Finding the number of layers that gives BN (Fmm2) its desired ionisation energy

At which number of layers does the ionisation energy of BN (Fmm2) reach 6.01 eV, within 0.01 eV? Calculations with LDA in VASP 6.6.1 are used to answer this question. Within this study, a crystal can be computed at 1, 2, 3 and 4 layers only.

A first calculation at 3 layers yields 5.97 eV.

The result is too low. To learn which way the value moves, a second calculation is made at 2 layers, which returns 6.00 eV. The value is acceptably close to 6.01 eV, and no further runs are required.